The target is an ionisation energy of 4.9 eV, with a tolerance of 0.1 eV. There are 8 films with (010) faces to choose from. We calculate them one at a time, with RPBE in VASP. The structures used here were not relaxed with the same method. They were relaxed beforehand with PBE. Here is a table of the band gap for all candidates. The values come from earlier calculations.

```
candidate       crystal structure             film  band gap (eV)
SiGe2C3(010)                   Cm            9.6 Å            0.2
Pb5SeS4(010)                 C2/m            8.6 Å            1.4
Sc4AlInN6(010)               Cmmm           20.2 Å            0.5
Si3Ge(010)                 P2_1/m  5.8 Å, H-capped            2.1
AlGaInAs3(010)               Imm2           10.4 Å            0.9
AlIn2AsP2(010)               Imm2           12.4 Å            1.3
ZrHfO4(010)                    Pc           15.9 Å            3.8
TiO2(010)                    Pnma            3.8 Å            3.6
```

The band gap is a good guide here. For films with (010) faces, earlier results show that a larger band gap mostly means a higher ionisation energy. We choose candidates with this in mind. We start with SiGe2C3(010). The calculation gives 4.5 eV. The target is higher than this. We move to a crystal with a larger band gap. That is AlGaInAs3(010), at 0.9 eV. The result is 4.9 eV. This crystal fits. The search is over.